**Screening films that contain cadmium by electron affinity**

Which of 11 films that contain cadmium has an electron affinity of 5.27 eV, within 0.07 eV? We calculate the electron affinity for one candidate at a time with PBE in GPAW. The geometries used here come from earlier relaxations with PBEsol.

Earlier calculations give the band gap for every candidate. These values are collected in the following table.

```
candidate          crystal structure                     film  band gap (eV)
ZnCd2SeS2(010)                  Imm2                   18.2 Å           1.40
MgCdSnO4(010)                      –  10 Å, Mg at the surface           1.37
ZnCdTeSe(11-20)                 P3m1                    6.4 Å           1.95
CdHgTeSe(11-20)                 P3m1                    8.9 Å           1.10
ZnCdSe2(11-20)                  P3m1                    8.3 Å           1.81
MgCd3Se2S2(010)                   Cm                    4.2 Å           2.52
Cd2SnO4(010)                    Pbam                    9.9 Å           0.68
Cd3TeSe2(10-10)                    –  11 Å, Te at the surface           0.84
Cd2Si2SbP3(11-20)                  –   8 Å, Sb at the surface           0.42
CdHgS2(11-20)                   P3m1                    8.3 Å           1.43
ZnCdTe2(110)                   I-42d                    8.9 Å           1.65
```

Among films that contain cadmium, a larger band gap has mostly gone with a smaller electron affinity in earlier results. The search uses this to choose candidates.

The first candidate is CdHgS2(11-20). Its electron affinity comes out as 4.47 eV. The result falls short of the target. We pick a crystal with a smaller band gap, Cd2SnO4(010) at 0.68 eV, and obtain 5.22 eV. The result for Cd2SnO4(010) is 5.22 eV. This meets the target, and the search is complete.